Target: a band gap of 2.67 eV for LaGa2BiO6 (P4/mmm), to within 0.01 eV, by varying the pressure. Calculations were done with PBE in Quantum ESPRESSO. The settings open to us are limited to 0, 2.5, 5 and 10 GPa.

At 0 GPa the result is 2.54 eV. Starting from an extreme setting gave a value below the target. That leaves only the settings on one side, and 5 GPa comes next, at 2.66 eV. Close enough to 2.67 eV, so the search is complete.